**Finding the share of Bi replaced by Sb that gives BiS2 (C2/m) the required mean nearest-neighbour distance**

The question is at which share of Bi replaced by Sb the mean nearest-neighbour distance of BiS2 (C2/m) reaches 2.3096 Å, within 0.0050 Å. We answer it with HSE06+D3 calculations in VASP. Keep in mind that the calculations are available at 0, 25, 50, 75 and 100 % and at no other settings.

A first calculation at 50 % returns 2.3583 Å. Since the value is too high and one run says nothing about direction, we add a run at 0 %, which yields 2.4081 Å. A linear estimate from the last two runs puts the target near 99 %. We run at 100 %, the closest available setting, and get 2.3125 Å. That result is close enough to the target, and the search ends.